# Setting the volume per atom of SnPbSeS (R3m) by adjusting the biaxial strain in the (0001) plane

Aim: find the biaxial strain in the (0001) plane at which SnPbSeS (R3m) has a volume per atom of 27.586 Å³, within 0.040 Å³, using PET-MAD-S 1.6 in UPET 0.3.1. We can run at -2, -1, 0, +1 and +2 % only.

The search starts at 0 %, which gives 27.108 Å³.

The current result is too low. This points to +2 %, because stretching a crystal usually gives it more volume, and the run at +2 % gives 27.562 Å³.

This meets the target of 27.586 Å³ within tolerance, and no further runs are needed.